**Matching a wanted formation energy within a set of crystals that contain aluminium**

We looked for a crystal with a formation energy of −1.294 eV/atom, within 0.100 eV/atom, among 10 crystals that contain aluminium. Each candidate was calculated in turn with PBEsol in VASP 6.6.1. Previous calculations supplied the volume per atom of all candidates, which are set out in the following table.

| candidate | volume per atom (Å³) |
|---|---|
| AlPO4 (P3_121) | 13.20 |
| Al6CoNi3Rh2 (Pmm2) | 12.21 |
| Al2Ga2SbAs3 (Pm) | 24.23 |
| AlGaIn3As3P2 (Cm) | 24.76 |
| AlGaSe3 (Cc) | 24.39 |
| Zr4AlInN2 (P-6m2) | 16.58 |
| Al2Ga2SbP3 (Pm) | 22.18 |
| Al2BSb2As (P3m1) | 23.96 |
| Al3BAs2N2 (Pmm2) | 13.63 |
| LuScAl2O6 (P4/mmm) | 9.60 |

Earlier results for crystals that contain aluminium had shown that those with a larger volume per atom mostly had a higher formation energy, and this guided the choice. Starting with AlGaSe3, the calculation gave −0.680 eV/atom. The value lay above the target. The next candidate therefore had a smaller volume per atom: Al2Ga2SbP3, with 22.18 Å³, which gave −0.362 eV/atom. The calculation for Al2Ga2SbP3 went against the rule of thumb and led away from the target. Evidently more than the volume per atom mattered. The search went on. As the value was above the target, Zr4AlInN2 was calculated next, having a smaller volume per atom, 16.58 Å³. It gave −1.231 eV/atom. The search ended with Zr4AlInN2, whose value of −1.231 eV/atom was close enough to −1.294 eV/atom.